The target is a density of 6.471 g/cm³ for V3Si (Pm-3n), within 0.050 g/cm³. We calculate with PBE in Quantum ESPRESSO to locate the share of Si replaced by Ga that gives it. Runs are available at 0, 25, 50, 75 and 100 % and at no other setting.

The first run, at 100 %, gives 6.728 g/cm³. The opening run at the edge of the range returns a value above the target. That leaves settings on one side only, and 75 % comes next, with a result of 6.491 g/cm³. This is within the tolerance, so the search ends.